# Mo2TeSe3 (Imm2): band gap against biaxial strain in the (010) plane

We seek the biaxial strain in the (010) plane at which Mo2TeSe3 (Imm2) has a band gap of 0.677 eV, to within 0.008 eV. The band gap is calculated with r2SCAN+rVV10 using VASP. The crystal structures were relaxed beforehand with PBE+D3(BJ). Consider only -0.75, 0, +0.75 and +1.5 %, since runs at any other setting are not possible here.

The first run, at 0 %, gives 0.797 eV. The result exceeds the target. With only one run the direction is unknown, so we calculate at +1.5 % as well and obtain 0.674 eV. The tolerance is satisfied, and the search is complete. The exact value 0.677 eV corresponds, by interpolation between runs, to about +1.463 %.